Screening films that contain gallium for a specified ionisation energy

Out of 10 films that contain gallium, I looked for one with an ionisation energy of 4.865 eV, within 0.050 eV. Each candidate was calculated in turn using HSE06@PBE in GPAW 26.7.0. The crystal structures had already been relaxed with PBEsol before these calculations were done.

Values of the band gap from earlier calculations are available for all the candidates and are listed in the table.

```
candidate       crystal structure    film  band gap (eV)
Al4GaP5(100)                 Imm2   7.7 Å            2.1
Ga2Se3(0001)               P6_122  16.0 Å            1.9
NbGaO4(100)                 I-4m2   3.8 Å            5.7
GaAlN2(11-20)                 R3m   4.7 Å            2.6
AlGaInSb3(100)               Imm2   8.9 Å            1.2
ZnGaPS(11-20)                 R3m   3.8 Å            3.4
Ga3AsP2(010)                 Imm2  11.7 Å            1.5
GaInO3(0001)                  R-3   4.7 Å            2.9
Ga2AsP(100)                 P-4m2  17.7 Å            1.6
Ga2InN3(110)               Cmc2_1   9.9 Å            2.1
```

Earlier results for films that contain gallium show that those with a larger band gap mostly have a higher ionisation energy, and this was used to guide the choice of candidates.

The calculation for ZnGaPS(11-20), the first candidate, gives 6.454 eV. The value is above the target, so the next candidate has a smaller band gap. This is Ga3AsP2(010) (1.5 eV), which gives 5.513 eV. As this is too high, a crystal with a smaller band gap was needed, and AlGaInSb3(100), at 1.2 eV, gives 4.868 eV. As this falls within the tolerance, this crystal is the one sought, and no further crystals were examined.